The task is to find the biaxial strain in the (001) plane at which KNbCl6 (F-43m) has a volume per atom of 30.330 Å³, within 0.020 Å³. Calculations with SevenNet-l3i5+D3(BJ) in SevenNet 0.13.0 provide the answer. You can run the calculation only at 0, +0.8, +1.6 and +2.4 %.

The first run, at 0 %, gives 29.839 Å³. The current value is too low. From physics we know that stretching a crystal usually gives it more volume, so +1.6 % is the sensible next choice. It yields 30.172 Å³. The last two runs, joined by a straight line, suggest about +2.36 %. The closest available choice is +2.4 %, and it yields 30.326 Å³. The value is within the tolerance, and the search ends after three runs.